## Pb2AsI (Amm2) with the pressure varied to match a required density

For Pb2AsI (Amm2), the question was which pressure would bring the density to 8.50 g/cm³, within 0.04 g/cm³. Runs with rev-vdW-DF2 in VASP were made to settle it. Runs could be carried out only at 0, 1, 2 and 3 GPa, so the search was restricted to these settings.

We began at 1 GPa and obtained 8.04 g/cm³. The result so far was too low. Since pressure raises the density, the next run used 2 GPa, which gave 8.28 g/cm³.

According to a straight line through the two latest points, the target lay near 2.9 GPa. A run at 3 GPa, as close to this as possible, gave 8.50 g/cm³. The value was within the tolerance of the target, which ended the search.